Find the pressure at which Mn2FeTe3 (R-3c) has a net spin moment per atom of 1.15 μB, within 0.03 μB. The runs use PBE in SIESTA 5.4.2. Structures: relaxed with PBEsol before the calculations reported here. The available settings are limited to 0, 2, 4 and 8 GPa.

Run 1, at 0 GPa, gives 1.44 μB. Too high already at the end setting: this leaves only the settings on one side. Trying 4 GPa next gives 1.05 μB. The target lies between the results at 0 GPa and 4 GPa, so 2 GPa, between the two, comes next. It gives 1.22 μB. The target 1.15 μB falls between the results for the adjacent settings 2 GPa and 4 GPa, and neither lies within the tolerance. The closest result is 1.22 μB, for 2 GPa. A linear estimate gives about 2.8 GPa.